Among 11 gallium-doped crystals that contain germanium, I search for a substitution energy of 0.458 eV within 0.100 eV, using r2SCAN in the unnamed code for one candidate after another. I list below the change in volume per atom of each candidate, as known from earlier calculations.

| candidate | crystal structure | defect | change in volume (%) |
|---|---|---|---|
| SiGe6C | P3m1 | Ga-doped, cell of 32 atoms | −0.259 |
| WMoSi2Ge2 | Cmmm | Ga-doped, cell of 36 atoms | −0.035 |
| Sr2Ni2SiGe | Pmm2 | Ga-doped, cell of 24 atoms | 0.291 |
| Ta2SiGe | Imm2 | Ga-doped, cell of 32 atoms | 0.170 |
| Si2Ge2SnC | Cm | Ga-doped, cell of 36 atoms | −1.575 |
| Ti4Co7Ge6 | Im-3m | Ga-doped, cell of 34 atoms | −0.021 |
| V3Ge | Pm-3n | Ga-doped, cell of 32 atoms | 0.185 |
| Si3Ge2SnC2 | P3m1 | Ga-doped, cell of 32 atoms | −2.284 |
| SiGe3O8 | C2/m | Ga-doped, cell of 48 atoms | 1.818 |
| Si3Ge6Sn | R3m | Ga-doped, cell of 30 atoms | −0.183 |
| Mg2TiGeO6 | R3 | Ga-doped, cell of 40 atoms | 0.688 |

Among gallium-doped crystals that contain germanium, those with a larger change in volume per atom have mostly shown a higher substitution energy in earlier results. I relied on this when selecting candidates.

I start with Ga-doped SiGe6C, whose substitution energy comes out at 0.083 eV. The last result falls short, so I turn to Ga-doped Ti4Co7Ge6, whose change in volume per atom of −0.021 % is larger. This gives 0.067 eV. The result for Ga-doped Ti4Co7Ge6 moved away from the target, against the rule of thumb, so the change in volume per atom is not all that counts. I continue the search. Since the value is below the target, I choose Ga-doped Sr2Ni2SiGe, whose change in volume per atom is larger at 0.291 %. Its result is 0.470 eV. This is the crystal I was looking for.